## Finding the biaxial strain in the (0001) plane that gives AlGa5P6 (P3m1) a chosen volume per atom

Calculations with PET-OMat-S in UPET are used to find the biaxial strain in the (0001) plane at which the volume per atom of AlGa5P6 (P3m1) comes to 21.07 Å³, within 0.03 Å³. For this question the available settings are -1, -0.5, 0, +0.5 and +1 %. No other values can be computed.

At 0 %, the first run yields 20.90 Å³. It is known that stretching a crystal usually gives it more volume. As the value obtained so far is too low, the search moves to +0.5 %, and the result there is 21.08 Å³.

The result lies within the tolerance, and the search stops here. By interpolation between the runs, the setting for exactly 21.07 Å³ is about +0.472 %.